This brief records a search for the biaxial strain in the (0001) plane that brings the product of resistivity and mean free path of WC (WC type) to 24.216 ×10⁻¹⁶ Ω m², to within 0.080 ×10⁻¹⁶ Ω m², using PBEsol as implemented in the unnamed plane-wave code. Results can be obtained at 0, +1, +2 and +3 %. Intermediate or additional settings are not available.

The run at 0 % returns 24.691 ×10⁻¹⁶ Ω m². An extreme setting was used for the first run, and the resulting value exceeded the target. The remaining settings all lie on one side of it. Of these, +2 % came next and gave 23.478 ×10⁻¹⁶ Ω m². On a linear estimate from the last two runs, about +0.8 % is required. The run at +1 %, closest to this, gives 24.241 ×10⁻¹⁶ Ω m². The target is thereby reached within the tolerance, which ends the search after a total of three runs.